**Finding the pressure that gives CaHfSO2 (P4/mmm) the wanted minimum direct gap**

We want the pressure at which CaHfSO2 (P4/mmm) has a minimum direct gap of 2.769 eV, within 0.004 eV. The calculations for this are done with PBE in VASP. Only the settings 0, 3, 6 and 9 GPa can be used for the runs, so we have to pick from this list.

Our first run is at 3 GPa. It gives 2.794 eV.

Too high. To see which way the value moves, we need a second run, this time at 9 GPa. It gives 2.732 eV.

With a straight line through the two latest results, we expect the target near 5.4 GPa. The nearest setting we have is 6 GPa, and there we get 2.766 eV.

This result is within the tolerance, and we are done after three runs.

The table below lists every run described above, in the order in which it was made.

| pressure (GPa) | minimum direct gap (eV) |
|---|---|
| 3 | 2.794 |
| 9 | 2.732 |
| 6 | 2.766 |